## Identification of a crystal with a given minimum direct gap from among crystals that contain copper

Using TASK in GPAW, the minimum direct gap is calculated for one candidate after another, in order to find which of 12 crystals that contain copper reaches 0.51 eV within 0.08 eV. The structures entering these calculations were taken from an earlier relaxation with HSE06.

Already known for all candidates is the mean atomic mass, listed in the table below.

\begin{tabular}{lr}
\hline
candidate & mean atomic mass (u) \\
\hline
CuInS2 (I-42d) & 61 \\
Cu2O (Pn-3m) & 48 \\
AlCuO2 (R-3m) & 31 \\
CdCu2GeSe2S2 (C2) & 67 \\
CuScO2 (R-3m) & 35 \\
Cu2GePbSe2S2 (C2) & 79 \\
MgCuAgSiS4 (I-4) & 44 \\
ScCuS2 (R-3m) & 43 \\
Zn2InCuS4 (I-42m) & 55 \\
MgCu2GeSe2S2 (C2) & 56 \\
GaInCu2S4 (I-42m) & 55 \\
CuAgHgSiTe4 (I-4) & 114 \\
\hline
\end{tabular}

Among crystals that contain copper, the minimum direct gap has in earlier results mostly fallen as the mean atomic mass rises, and the search is guided accordingly. For AlCuO2, the first candidate, the calculation gives 3.26 eV. As the value exceeds the target, the next candidate should have a higher mean atomic mass. This is Cu2GePbSe2S2, at 79 u, which gives 1.62 eV. The last two results suggest, by a linear estimate, a mean atomic mass of about 111 u. CuAgHgSiTe4 is closest among those left, at 114 u. It yields 0.55 eV. This crystal therefore satisfies the condition, and the search ends after three runs.